Candidates: 10 crystals of space group P2_1/m that contain silicon. Target: a longitudinal speed of sound of 4.171 km/s, within 0.060 km/s. Method SevenNet-0, code SevenNet 0.13.0, one candidate per run.

Candidates and their volume per atom, from prior calculations:

```
candidate,volume per atom (Å³)
CoNi2PtSi4,12.84
Ni2SiGe,12.89
K2SiSnCO7,16.20
Pd4Si3Ge,15.28
PdPt3Si4,15.33
Pt2SiGe,16.28
CoPt3Si4,14.55
Ni4Si3Ge,12.54
NiPt3Si4,14.62
TiNbSi4,14.76
```

Among crystals of space group P2_1/m that contain silicon, a larger volume per atom mostly goes with a lower longitudinal speed of sound, according to earlier results. The search uses this.

Run 1 is Pt2SiGe. Its longitudinal speed of sound is 3.296 km/s.

The result falls short of the target. Next is a crystal with a smaller volume per atom, Pd4Si3Ge (15.28 Å³), which gives 4.559 km/s.

Linear estimate: volume per atom about 15.59 Å³. Nearest remaining candidate: PdPt3Si4, at 15.33 Å³. Result: 4.205 km/s.

This crystal meets the criterion, so no further candidates are checked.